The question addressed was which of 10 films that contain iodine attains a minimum direct gap of 2.109 eV, within 0.100 eV. The minimum direct gap was calculated successively for single candidates, using PBEsol with GPAW 26.7.0.

Values of mean nearest-neighbour distance from earlier calculations are collected below for all candidates.

| candidate | crystal structure | film | mean nearest-neighbour distance (Å) |
|---|---|---|---|
| AgAsPI(110) | Pmm2 | 5.5 Å | 2.41 |
| CsI3(010) | Pnma | 13.6 Å | 3.13 |
| CsI(001) | rock salt | 3.8 Å | 3.82 |
| LuCuIN(11-20) | P3m1 | 3.7 Å | 2.03 |
| Cd2PI(11-20) | P3m1 | 8.7 Å | 2.56 |
| KI(001) | rock salt | 10.5 Å | 3.47 |
| RbI(110) | CsCl type | 15.4 Å | 3.74 |
| Li3Cu2I5(001) | – | 15 Å, Cu at the surface | 2.76 |
| K2In3I5(001) | – | 12 Å, K at the surface | 3.28 |
| CuI(110) | zinc blende | 8.4 Å | 2.53 |

Earlier results for films that contain iodine show that those with a larger mean nearest-neighbour distance mostly have a larger minimum direct gap. This is used to guide the choice of candidates. AgAsPI(110) was calculated first, yielding a minimum direct gap of 0.332 eV. Since the last result was too low, a candidate with a larger mean nearest-neighbour distance was taken. For K2In3I5(001) (3.28 Å), 2.000 eV was obtained. A linear estimate from the last two results placed the target at a mean nearest-neighbour distance of about 3.34 Å. The nearest candidate left was KI(001) (3.47 Å), which gave 4.009 eV. The search was ended without a match. From the results obtained so far and the rule by which the search was guided, the mean nearest-neighbour distance of the wanted crystal is expected to lie between 3.28 Å and 3.47 Å, but none of the untried candidates falls in that interval. The closest result was obtained for K2In3I5(001), with 2.000 eV.